# Finding the wanted formation energy among crystals of space group P-3m1

I search 13 crystals of space group P-3m1 for a formation energy of −0.46 eV/atom, within 0.06 eV/atom. Each candidate gets its own PET-OMAD-S calculation in UPET.

The table below lists the mean atomic mass of each candidate, which is already known.

| candidate | mean atomic mass (u) |
|---|---|
| ZrV2N3 | 39.19 |
| Hf8Mo4CN3 | 116.61 |
| ZrNb2N3 | 53.18 |
| ZrTa2N3 | 82.52 |
| Ti3RuOs2 | 104.19 |
| HfCu2P2 | 73.51 |
| Zr2NbC2N | 52.23 |
| Cs2PtGe2 | 121.23 |
| CuAu2Sn3 | 135.60 |
| InAg2Au | 131.88 |
| HfTiNbN3 | 60.21 |
| Y3Mg2Al | 57.05 |
| In3AsP2 | 80.22 |

The choice follows a trend from earlier results for crystals of space group P-3m1: a higher mean atomic mass mostly comes with a higher formation energy. My first calculation is for ZrTa2N3 and gives −1.40 eV/atom. The result falls short, so a crystal with a higher mean atomic mass comes next. For InAg2Au (131.88 u) I get 0.02 eV/atom. A linear estimate places the target at a mean atomic mass near 115.19 u. Among the remaining crystals, Hf8Mo4CN3 with 116.61 u is closest. It gives −0.67 eV/atom. Going by a straight line through the last two results, the target lies near a mean atomic mass of 121.26 u. The closest remaining candidate is Cs2PtGe2, at 121.23 u, which gives −0.04 eV/atom. After four runs, the search ends without a match. The results so far and the rule behind the search point to a crystal with a mean atomic mass between 116.61 u and 121.23 u, but none of the untried candidates lies in that range. The closest value comes from Hf8Mo4CN3, at −0.67 eV/atom.